**Screening films with (11-20) faces by surface energy**

Which of 16 films with (11-20) faces has a surface energy of 0.5 J/m², within 0.1 J/m²? I calculate the surface energy with SevenNet-0+D3(BJ) in SevenNet 0.13.0, one candidate at a time.

From earlier calculations, I already have the mean nearest-neighbour distance for every candidate:

<table>
<tr><th>candidate</th><th>crystal structure</th><th>film</th><th>mean nearest-neighbour distance (Å)</th></tr>
<tr><td>Zn5Te2Se2S(11-20)</td><td>R3m</td><td>8.1 Å</td><td>2.438</td></tr>
<tr><td>MgSnN2(11-20)</td><td>P3m1</td><td>8.6 Å</td><td>2.027</td></tr>
<tr><td>LiTaO3(11-20)</td><td>R3c</td><td>7.7 Å</td><td>1.907</td></tr>
<tr><td>HgCdSe2(11-20)</td><td>P3m1</td><td>4.4 Å</td><td>2.589</td></tr>
<tr><td>CdZnS2(11-20)</td><td>P3m1</td><td>7.9 Å</td><td>2.352</td></tr>
<tr><td>CaIn2P2(11-20)</td><td>P6_3/mmc</td><td>4.0 Å</td><td>2.578</td></tr>
<tr><td>Ga2AsP(11-20)</td><td>R3m</td><td>5.8 Å</td><td>2.362</td></tr>
<tr><td>ZnSiN2(11-20)</td><td>R-3m</td><td>8.5 Å</td><td>1.854</td></tr>
<tr><td>AlGaIn2O6(11-20)</td><td>R-3</td><td>10.5 Å</td><td>1.940</td></tr>
<tr><td>Mg2ZnCdS4(11-20)</td><td>P3m1</td><td>6.0 Å</td><td>2.372</td></tr>
<tr><td>AlGa4As5(11-20)</td><td>R3m</td><td>6.0 Å</td><td>2.428</td></tr>
<tr><td>MgZnO2(11-20)</td><td>P3m1</td><td>9.8 Å</td><td>1.943</td></tr>
<tr><td>ScCuS2(11-20)</td><td>P3m1</td><td>7.5 Å</td><td>2.292</td></tr>
<tr><td>Ga5As3P2(11-20)</td><td>R3m</td><td>3.9 Å</td><td>2.380</td></tr>
<tr><td>ScAlInN3(11-20)</td><td>P3m1</td><td>7.8 Å</td><td>2.057</td></tr>
<tr><td>Al4GaSb2P3(11-20)</td><td>R3m</td><td>8.1 Å</td><td>2.423</td></tr>
</table>

I chose candidates with this in mind: among films with (11-20) faces, earlier results show that the surface energy is mostly lower where the mean nearest-neighbour distance is larger.

For HgCdSe2(11-20), the first candidate, I get 0.3 J/m². Too low, so next comes Zn5Te2Se2S(11-20) with a smaller mean nearest-neighbour distance of 2.438 Å, giving 0.5 J/m². This crystal meets the target of 0.5 J/m², which ends the search.